## On the pressure at which CdSiSbN (P3m1) attains a prescribed lattice parameter a

We seek the pressure at which CdSiSbN (P3m1) attains a lattice parameter a of 3.8037 Å, within 0.0010 Å, using LDA calculations in CP2K 2026.2. Calculations are, however, available only at 0, 0.5, 1 and 1.5 GPa, so the answer must be drawn from these settings alone.

The calculation at 0 GPa returns 3.8203 Å. It is known that pressure usually shortens the lattice parameters. As the result obtained so far is too high, the search moves accordingly to 1 GPa, where the value is 3.8034 Å. As this is within the tolerance of the target, the search is complete, having required two runs in all.